Our target is a volume per atom of 14.92 Å³ for BaZrO3 (cubic perovskite), within 0.01 Å³. We vary the strain along [111] under uniaxial stress and calculate each setting with rigid-ion Morse in LAMMPS. Runs are available at -2.4, -1.2, 0, +1.2 and +2.4 % and at no other setting, so the answer must be one of these.

A first calculation at -1.2 % gives 14.71 Å³. So far the result is too low. We know that stretching a crystal usually gives it more volume. This points us to +1.2 %, and the run there gives 14.85 Å³. A straight line through the last two runs reaches the target at about +2.4 %. The nearest available setting is +2.4 %, which gives 14.92 Å³. With this value inside the tolerance, the search is complete after three runs.

The following table gathers each of these runs in the sequence we performed them.

```
strain (%)  volume per atom (Å³)
-1.2                       14.71
1.2                        14.85
2.4                        14.92
```